There are 12 crystals that contain bismuth. We need one with a Young's modulus of 172.02 GPa within 3.00 GPa. Each candidate is run separately with PET-OMat-S in UPET 0.3.1.

The candidates and their volume per atom, as found in earlier calculations, are as follows.

```
candidate              volume per atom (Å³)
NiPdBiSb (P3m1)                        20.4
NbInBi (Cc)                            24.1
GaCu2BiSe4 (I-4)                       25.4
AlFe2BiO6 (R3)                         11.4
PbBi (rock salt)                       34.5
CuPdSnBi (Pmm2)                        21.4
TiNiBi2Te6 (R3)                        30.6
Ga4Bi2AsP (Cm)                         27.8
Ag2Bi2SeS3 (R-3m)                      23.3
CeCuBi (half-Heusler)                  25.9
Na3BiO4 (I-42m)                        17.8
CuAuBiSb (P3m1)                        23.1
```

Guide for the choice: among crystals that contain bismuth, a larger volume per atom has mostly come with a lower Young's modulus in earlier results.

We start with Ag2Bi2SeS3. Result: 40.25 GPa. Below target. Next candidate: AlFe2BiO6, whose volume per atom is smaller at 11.4 Å³. Result: 174.00 GPa. That matches the target of 172.02 GPa. This is the crystal sought.